Finding a target ionisation energy among films that contain indium

My aim was to find a crystal among 9 films that contain indium with an ionisation energy of 5.583 eV, allowing a deviation of 0.100 eV. Each candidate was calculated separately with PBE0 in the unnamed code. Before these calculations, I had relaxed the crystal structures with PBE. Earlier calculations give the band gap for every candidate. I list them below.

| candidate | crystal structure | film | band gap (eV) |
|---|---|---|---|
| Ga2InAs2P(11-20) | P3m1 | 6.2 Å | 1.713 |
| MgAlInO4(11-20) | R3m | 6.6 Å | 4.010 |
| In2CS(11-20) | R3m | 7.7 Å | 1.796 |
| InAs(110) | zinc blende | 13.1 Å | 1.616 |
| YScInN3(100) | Imm2 | 10.0 Å | 1.453 |
| In4P3N(11-20) | R3m | 10.2 Å | 1.759 |
| Y2ScInN4(100) | I4/mmm | 4.8 Å | 2.034 |
| ScAl2InO6(010) | P2_1/c | 10.3 Å | 3.968 |
| Ga3InSb4(11-20) | R3m | 11.2 Å | 1.613 |

I chose the next candidate based on earlier results for films that contain indium, where a larger band gap usually comes with a higher ionisation energy. For In4P3N(11-20), the first candidate, I got an ionisation energy of 5.933 eV. Because the result was too high, I looked for a smaller band gap and chose YScInN3(100) at 1.453 eV. I got 4.596 eV. Using the last two results for a linear estimate, I expected the target at a band gap of about 1.679 eV. Among the remaining crystals, Ga2InAs2P(11-20) with 1.713 eV was the nearest, and its result was 5.843 eV. A straight line through the last two results puts the target at a band gap of about 1.659 eV. Of the candidates left, InAs(110) (1.616 eV) comes nearest, and it gave 5.564 eV. That meets the target of 5.583 eV within the tolerance, so this is the crystal I wanted, found after four runs.